This search goes through 9 crystals that contain oxygen to find an elastic constant C12 of 123 GPa, within 1 GPa. We calculate the elastic constant C12 with PBEsol+U in VASP 6.6.1 for one crystal at a time.

For each candidate, the mean nearest-neighbour distance is already known from earlier calculations:

| candidate | structure | mean nearest-neighbour distance (Å) |
|---|---|---|
| MgO | rock salt | 2.10 |
| CrPbO3 | cubic perovskite | 2.08 |
| Cd2SeO | P-4m2 | 2.38 |
| TiSiO4 | I-4m2 | 1.80 |
| NiO | rock salt | 2.06 |
| Sr2ZnTeO6 | Fm-3m | 2.11 |
| PbTiO3 | cubic perovskite | 2.14 |
| HfPbO3 | cubic perovskite | 2.22 |
| Ba2ZnTeO6 | Fm-3m | 2.15 |

To choose among the candidates, the search uses what earlier results show for crystals that contain oxygen, namely that a larger mean nearest-neighbour distance mostly comes with a lower elastic constant C12.

Starting with HfPbO3, we find an elastic constant C12 of 92 GPa. This is too low, so the next candidate has a smaller mean nearest-neighbour distance: NiO, with 2.06 Å. It gives 119 GPa. A smaller mean nearest-neighbour distance should raise the value, so we try TiSiO4 (1.80 Å) and find 124 GPa. This value meets the target of 123 GPa, so the search has found its crystal.